### Selection of a crystal from crystals that contain selenium by its volume per atom

The aim is to find which of 8 crystals that contain selenium has a volume per atom of 22.8 Å³ within 0.3 Å³. Calculations with PBEsol+D3(BJ) in GPAW treat the candidates one after the other. The candidates and their known mean atomic mass are as follows.

| candidate | structure | mean atomic mass (u) |
|---|---|---|
| MgCd3TeSe3 | P3m1 | 91 |
| Zn2SeS | P-4m2 | 60 |
| Cd2HgTe2Se | I-4m2 | 127 |
| Sb2Se3 | R-3m | 96 |
| Ga2SeS | P6_3mc | 63 |
| Al2SeS | P-6m2 | 41 |
| Zn4TeSe2S | P3m1 | 72 |
| Cd3SnTeSe3 | P3m1 | 103 |

The choice follows a trend from earlier results: among crystals that contain selenium, a higher mean atomic mass mostly comes with a larger volume per atom.

1. The search begins with Ga2SeS, which yields 21.9 Å³.
2. Since the result is too low, the next candidate has a higher mean atomic mass. Zn4TeSe2S (72 u) gives 22.1 Å³.
3. From a straight line through the two most recent results, the target corresponds to a mean atomic mass of about 103 u. The closest remaining crystal is Cd3SnTeSe3 (103 u), with a result of 30.3 Å³.
4. The result lies above the target, which points to MgCd3TeSe3 with its lower mean atomic mass of 91 u. It yields 28.2 Å³.

After four runs, we close the search without a suitable crystal. To meet the target of 22.8 Å³, the crystal needs a mean atomic mass between 72 u and 91 u according to the data and the search rule. No remaining candidate falls in this interval, and Zn4TeSe2S comes closest at 22.1 Å³.